Calculations with VASP at the rev-vdW-DF2 level are applied to 9 sheets that contain bismuth, one at a time, to find a crystal whose ionisation energy is 5.4 eV within 0.1 eV. For each of the candidates, the band gap has already been calculated in earlier work, and these values are collected in the table below.

| candidate | form | band gap (eV) |
|---|---|---|
| BiSb3Se6 | single layer | 0.6 |
| GeBi2Te4 | parallel, Te over Bi | 0.7 |
| SnBiSbTe4 | turned 180°, Te over a deeper Te | 0.5 |
| PbBi2Te4 | parallel, Te over Te | 0.9 |
| Ge2Bi2Se5 | 2 layers | 0.4 |
| BiIO | 2 layers | 1.5 |
| BiSb5Te9 | single layer | 0.7 |
| BiSbS2I2 | 2 layers | 1.5 |
| Bi2Te3 | single layer | 1.0 |

Earlier results for sheets that contain bismuth point to a common trend: where the band gap is larger, the ionisation energy is mostly higher as well. This relation guided the choice of candidates.

Calculated first, Bi2Te3 has an ionisation energy of 5.6 eV.

Because the last value is too high, PbBi2Te4 is chosen next for its smaller band gap of 0.9 eV, yielding 5.4 eV.

This crystal is therefore the one that was sought, and the search ended there.